Searching films with (100) faces that contain palladium for a wanted surface energy

Among 12 films with (100) faces that contain palladium, we look for one that reaches a surface energy of 1.797 J/m², within 0.030 J/m², calculating each candidate with EAM in LAMMPS 22 Jul 2025. We know the mean nearest-neighbour distance of each candidate from earlier calculations, and the table shows these values.

```
candidate        crystal structure    film  mean nearest-neighbour distance (Å)
Au3Pd(100)                  I4/mmm   6.1 Å                                2.764
AuPd(100)                   P4/nmm   4.3 Å                                2.639
TaPd3(100)                  I4/mmm   5.9 Å                                2.684
CoNiPd(100)                   I4mm   6.6 Å                                2.497
Pd3Pt2(100)                   C2/m  12.1 Å                                2.682
Au3Pd2(100)                   C2/m   4.0 Å                                2.696
FeNi2Pd(100)                I4/mmm   5.4 Å                                2.536
FeNi4Pd2(100)                 C2/m  12.7 Å                                2.508
FeNi2Pd2Pt(100)                 C2   4.3 Å                                2.525
AgPd3(100)                  I4/mmm   7.8 Å                                2.727
Ni4Pd(100)                    C2/m  10.8 Å                                2.473
Ni5Pd(100)                    C2/m  12.4 Å                                2.507
```

Earlier results for films with (100) faces that contain palladium show that those with a larger mean nearest-neighbour distance mostly have a lower surface energy, and this guides the choice of the next candidate.

We begin with Au3Pd(100) and obtain 1.155 J/m². Since the value is too low, we choose Ni5Pd(100), with a smaller mean nearest-neighbour distance of 2.507 Å. The calculation gives 1.719 J/m². The result lies below the target. We therefore turn to Ni4Pd(100), whose mean nearest-neighbour distance of 2.473 Å is smaller, and obtain 1.812 J/m². This crystal is therefore the one the search looks for.